### Matching of a target density of states near the Fermi level within a set of crystals that contain cobalt

The task is to identify which of 9 crystals that contain cobalt has a density of states near the Fermi level of 1.05 states/eV per atom within 0.03 states/eV per atom. Candidates are calculated one after another with PBE, using SIESTA 5.4.2. The crystal structures were relaxed beforehand with PBEsol.

For all candidates, the mean atomic mass is available beforehand. The values are listed below.

\begin{tabular}{lr}
\hline
candidate & mean atomic mass (u) \\
\hline
FeCoNiPd (Pmmm) & 70 \\
CaCoNiP2 (I-4m2) & 44 \\
Co4NiRu5 (P4/mmm) & 80 \\
Zr2Ti2CoPt (C2/m) & 89 \\
CoPd (R-3m) & 83 \\
Co5CuPt2 (P3m1) & 94 \\
Li4ZnIn2Co (R3m) & 48 \\
MnCo2Si (Heusler) & 50 \\
CoCuPt (half-Heusler) & 106 \\
\hline
\end{tabular}

For crystals that contain cobalt, a higher mean atomic mass has been found in earlier results to go mostly with a higher density of states near the Fermi level, and the selection was guided accordingly.

The first candidate is Co4NiRu5, for which a density of states near the Fermi level of 1.56 states/eV per atom is obtained. Since the value is too high, the search moves to a lower mean atomic mass. For MnCo2Si, with 50 u, 0.30 states/eV per atom is obtained. Assuming a linear relation between the last two points, the target corresponds to a mean atomic mass of roughly 68 u. Among the candidates left, FeCoNiPd is closest at 70 u, and it yields 0.73 states/eV per atom. No further candidate was identified. On the basis of the calculated values and the rule applied throughout the search, a mean atomic mass between 70 u and 80 u would be required, and no untried crystal lies in this range. The closest value obtained was 0.73 states/eV per atom, for FeCoNiPd.